Which of 10 crystals of space group I-42d has a minimum direct gap of 0.85 eV, within 0.10 eV? The minimum direct gap is calculated with LDA in CP2K for one candidate at a time.

From earlier calculations, the volumes per atom of the candidates are as follows.

| candidate | volume per atom (Å³) |
|---|---|
| MgCN2 | 13.223 |
| MgGeN2 | 11.461 |
| GaAlAs2 | 22.272 |
| AgGaS2 | 20.474 |
| AlInP2 | 22.231 |
| Al2AsP | 21.120 |
| InBN2 | 9.426 |
| GaBAs2 | 17.187 |
| AlAgSe2 | 23.484 |
| MgSiN2 | 10.442 |

Earlier results for crystals of space group I-42d show that those with a larger volume per atom mostly have a smaller minimum direct gap. This relation guides the choice among the candidates. The search starts with GaBAs2, which gives 0.98 eV. Too high a result calls for a larger volume per atom. The choice falls on AgGaS2, whose volume per atom is 20.474 Å³, and it gives 0.81 eV. The result agrees with 0.85 eV within the tolerance, which identifies this crystal as the one sought.